**Finding the pressure that gives TiAl (P4/mmm) the wanted Drude plasma energy**

The question for this entry: at which pressure does the Drude plasma energy of TiAl (P4/mmm) reach 5.122 eV, within 0.020 eV? We answer it with r2SCAN calculations in the unnamed plane-wave code. Runs are possible only at 0, 5, 10, 15 and 20 GPa.

We start at 0 GPa and get 4.989 eV. With the first run at an end of the range and its value too low, there is just one side left to search. Next in line is 5 GPa, giving 5.131 eV.

The result lies within the tolerance, and we stop the search at this point. For exactly 5.122 eV, interpolation between the runs gives about 4.68 GPa.